### Finding the biaxial strain in the (0001) plane at which ReSnSe3S (P3m1) reaches a wanted density

Using GPAW 26.7.0 with PBE+D3(BJ), we search for the biaxial strain in the (0001) plane at which the density of ReSnSe3S (P3m1) equals 7.59 g/cm³, allowing 0.01 g/cm³. Runs can be performed at -3, -2, -1 and 0 %, but not at any intermediate setting.

The first calculation, at 0 %, yields 7.39 g/cm³. Because stretching a crystal usually lowers its density, a value that is too low points toward -2 %. That run gives 7.54 g/cm³. The last two runs suggest, on a straight line, a setting of about -2.7 %. We use -3 % and get 7.60 g/cm³. This matches the target of 7.59 g/cm³ within the tolerance, so the search ends.